## Search among crystals of space group I4_1/amd for a target refractive index at 589 nm with excitons

Sought: one of 10 crystals of space group I4_1/amd with a refractive index at 589 nm with excitons of 1.769, within 0.030. Candidates are calculated one at a time with HSE06+BSE in VASP 6.6.1. The structures used here were relaxed with r2SCAN in advance. The table gives the energy of the first bright exciton of every candidate from earlier calculations.

\begin{tabular}{lr}
\hline
candidate & first bright exciton (eV) \\
\hline
ZrSiO4 & 5.810 \\
BiVO4 & 3.276 \\
YVO4 & 3.682 \\
YPO4 & 7.146 \\
ZrO2 & 5.219 \\
ScPO4 & 5.939 \\
LiAlO2 & 7.825 \\
HfSiO4 & 6.523 \\
TiO2 & 3.599 \\
HfO2 & 5.748 \\
\hline
\end{tabular}

Within crystals of space group I4_1/amd, earlier results show energy of the first bright exciton and refractive index at 589 nm with excitons mostly moving in opposite directions, a higher energy of the first bright exciton with a lower refractive index at 589 nm with excitons. This guides the search.

Starting with HfSiO4 gives a refractive index at 589 nm with excitons of 2.020.

Too high. Next is a crystal with a higher energy of the first bright exciton: LiAlO2, at 7.825 eV. It gives 1.789.

That is close enough to the target, and this crystal is the one looked for.